Band gap of ZrTiPb2O6 (R3m) as a function of biaxial strain in the (0001) plane

The aim is to find the biaxial strain in the (0001) plane at which the band gap of ZrTiPb2O6 (R3m) reaches 3.865 eV, within 0.005 eV. This is determined by calculations with HSE03 in the unnamed code. These calculations used structures relaxed in advance with r2SCAN. Calculations can be carried out only at the following settings: -1, -0.5, 0, +0.5 and +1 %.

The first run, at -0.5 %, gives 3.825 eV.
With the value too low and the trend unknown, the next run is placed at +0.5 %, giving 3.880 eV.
A linear estimate from the last two runs places the target near +0.23 %. The closest available setting is 0 %, which gives 3.855 eV.
No setting was found. The results for 0 % and +0.5 % enclose the target of 3.865 eV without either lying within the tolerance. A straight line between them meets the target at about +0.20 %. Of the two, 0 % gives the nearer value, 3.855 eV.